Adjusting the strain along [11-20] under uniaxial stress to set the density of GaSe (P-6m2)

To determine at which strain along [11-20] under uniaxial stress the density of GaSe (P-6m2) comes to 5.12 g/cm³ (within 0.01 g/cm³), we performed a series of PBE+D3(BJ) calculations with GPAW. Runs can be carried out only at -3, -2, -1 and 0 %, with no intermediate settings.

At 0 %, the initial run returns 5.03 g/cm³. With the current value too low, the choice of the next setting follows from the fact that stretching a crystal usually lowers its density. Accordingly, -1 % is calculated next and yields 5.06 g/cm³. The linear estimate based on the last two runs is about -3.0 %, and the closest setting that can be used, -3 %, gives 5.12 g/cm³. The value is within the tolerance, which ends the search.

All runs described above are summarised below, listed in the sequence in which they were performed.

| strain (%) | density (g/cm³) |
|---|---|
| 0 | 5.03 |
| -1 | 5.06 |
| -3 | 5.12 |